The question addressed by these HSE06@PBE calculations in GPAW 26.7.0 is at which pressure the minimum direct gap of ZnAl2O4 (spinel) equals 6.08 eV, within a tolerance of 0.02 eV. The calculations start from structures that had previously been relaxed with PBEsol. Only the settings 0, 3, 6 and 12 GPa were available for the runs.

We start at 0 GPa, where the calculation yields 5.95 eV. The opening run sat at one end of the available settings, and the value it produced was too low. The remaining candidates all lie on one side, so 3 GPa comes next. Its result is 6.08 eV. This meets the target of 6.08 eV within the tolerance, so the search stops after two runs.